### Biaxial strain in the (0001) plane needed for the target density of HfTiC (R3m)

Goal: the biaxial strain in the (0001) plane at which the density of HfTiC (R3m) reaches 8.90 g/cm³, within 0.01 g/cm³. Calculations with MACE-MPA-0 in MACE 0.3.16 answer this. Calculations can be run at -1, -0.5, 0, +0.5 and +1 % and at no other settings.

We start at -1 % and obtain 9.07 g/cm³. So far the result is too high, and stretching a crystal usually lowers its density. The search therefore moves to -0.5 %, giving 9.02 g/cm³. The last two runs, joined by a straight line, point to about +0.70 %. The nearest setting available is +0.5 %, which gives 8.90 g/cm³. That lies within tolerance of the target of 8.90 g/cm³. The search ends after three runs.